Which pressure gives CuBiSeO (P4/nmm) a lattice parameter a of 3.89 Å? The tolerance is 0.01 Å. Runs with r2SCAN in VASP 6.6.1 settle this. The permitted settings are 0, 2.5, 5, 7.5 and 10 GPa. Runs at other settings are not possible.

The search starts at 0 GPa. The value there is 3.92 Å.

It is known that pressure usually shortens the lattice parameters. The value reached so far is too high. The next run therefore uses 5 GPa. Its result is 3.87 Å.

By a linear estimate, the target lies near 3.0 GPa. The next run uses 2.5 GPa, which is nearest. It gives 3.90 Å.

The tolerance is met. The search is complete after three runs.